Sought: the isotropic strain at which YCu (CsCl type) has a shortest interatomic distance of 2.960 Å, within 0.002 Å. Calculated with PBEsol in the unnamed plane-wave code. Runs are possible only at the following settings: -4.85, -1.1, -0.18 and 0 %.

Starting at 0 % gives 2.966 Å.

The value so far is too high. Since stretching the lattice lengthens the bonds, the next run uses -0.18 %, which gives 2.961 Å.

The result is within the tolerance, and the search stops.